Zr3TiO8 (I-42m): volume per atom controlled by biaxial strain in the (001) plane

This entry determines the biaxial strain in the (001) plane at which the volume per atom of Zr3TiO8 (I-42m) reaches 11.354 Å³, within 0.020 Å³, using rigid-ion Morse calculations in LAMMPS. Calculations are available only at the following settings: -0.8, 0, +0.8 and +1.6 %.

Starting at 0 % yields 11.199 Å³. Given that stretching a crystal usually gives it more volume, and that the present result is too low, the search continues with +1.6 %. The value there is 11.496 Å³. The last two runs, joined by a straight line, point to roughly +0.84 %. +0.8 % is the closest setting available and yields 11.345 Å³. With that, the result lies within the tolerance, and the search stops after three runs.